To establish the biaxial strain in the (10-10) plane at which the density of Co3PdSi4 (R3) equaled 7.389 g/cm³ to within 0.020 g/cm³, a series of PBEsol calculations was run in VASP. Only the settings -2, -1, 0, +1 and +2 % were available for the calculations.

We started at 0 % and obtained 7.225 g/cm³. Because stretching a crystal usually lowers its density and the last result was too low, the search proceeded to −2 %. This run gave 7.377 g/cm³. The result was accordingly accepted as matching the target of 7.389 g/cm³, and the search was stopped.